Selecting from crystals that contain tellurium by band gap

We search 10 crystals that contain tellurium for one with a band gap of 1.6 eV to within 0.1 eV, running rSCAN calculations in GPAW 26.7.0 one candidate at a time. All calculations start from structures relaxed earlier with PBEsol. We already have the mean atomic mass for all candidates, as listed below.

| candidate | mean atomic mass (u) |
|---|---|
| In4TeSeS2 (Pm) | 91.2 |
| Al4TeSeS2 (Pm) | 47.3 |
| PbTe (Cmcm) | 167.4 |
| Na2GeTeO6 (R3) | 34.2 |
| Y3CuTeSeS3 (P-6) | 70.3 |
| ZnHgTeSe (P3m1) | 118.1 |
| MgSnTe2 (R-3m) | 99.6 |
| Sr4Te3Se (Pm-3m) | 101.5 |
| ZnTe (wurtzite) | 96.5 |
| Ga4TeSeS2 (Pm) | 68.7 |

For crystals that contain tellurium, earlier results suggest a simple guide: a higher mean atomic mass usually comes with a smaller band gap.

We start with MgSnTe2, whose band gap comes out as 0.0 eV. Since the result is below the target, we pick a crystal with a lower mean atomic mass, namely Al4TeSeS2 (47.3 u). It gives 1.9 eV. Linear estimate from the last two results: a mean atomic mass of about 55.6 u. The nearest remaining candidate is Ga4TeSeS2, with 68.7 u, and it gives 1.6 eV. That lies close enough to 1.6 eV, so this is the crystal the search was meant to find.